We look for the share of Mo replaced by Nb that brings the lattice parameter c of TaMo (Cmmm) to 4.434 Å, allowing a deviation of 0.002 Å. Each run uses CHGNet 0.3.0 in the chgnet package. Only the settings 0, 6.25, 12.5 and 25 % are available for the runs, so the answer has to be one of these.

The search begins with a run at 6.25 %, which gives 4.439 Å. This is too high, and a single run does not show which way to go, so a second run is made at 0 %. It gives 4.435 Å. This meets the target of 4.434 Å within the tolerance, and the search ends.